## A target minimum direct gap among crystals of space group P-62m

A minimum direct gap of 1.45 eV, within 0.04 eV, is sought among 10 crystals of space group P-62m. Candidates are calculated one after another with r2SCAN in VASP 6.6.1. Structure relaxation was done earlier, with PBEsol.

Each candidate's mean atomic mass is known beforehand, as listed below.

\begin{tabular}{lr}
\hline
candidate & mean atomic mass (u) \\
\hline
NaS & 28 \\
Y3Te3N & 95 \\
Lu3Te3N & 132 \\
BaNaBi & 123 \\
K5AgSe3 & 60 \\
NaSrSb & 77 \\
CaLiP & 26 \\
NaSrAs & 62 \\
NaSrP & 47 \\
K5AgS3 & 44 \\
\hline
\end{tabular}

In crystals of space group P-62m, the mean atomic mass and the minimum direct gap mostly move in opposite directions, as earlier results show. Those with a higher mean atomic mass thus tend to have a smaller minimum direct gap. This guided the search. The first calculation, for NaSrP, gives 1.77 eV. This is too high. A crystal with a higher mean atomic mass is next. This is NaSrSb, with a mean atomic mass of 77 u. It gives 1.42 eV. This crystal is the one sought. The search needed two runs in total.